We search for the biaxial strain in the (001) plane that sets the volume per atom of Nb2InCoS2 (Pm) to 16.408 Å³ within 0.030 Å³. Each run uses PBE in VASP. Calculations are available only at -1.5, 0, +1.5 and +3 %.

We begin with 0 %, which gives 16.647 Å³. The result to date is too high. The next step follows from the fact that stretching a crystal usually gives it more volume. Setting -1.5 % gives 16.390 Å³. It matches 16.408 Å³ within the tolerance. The search ends after two runs.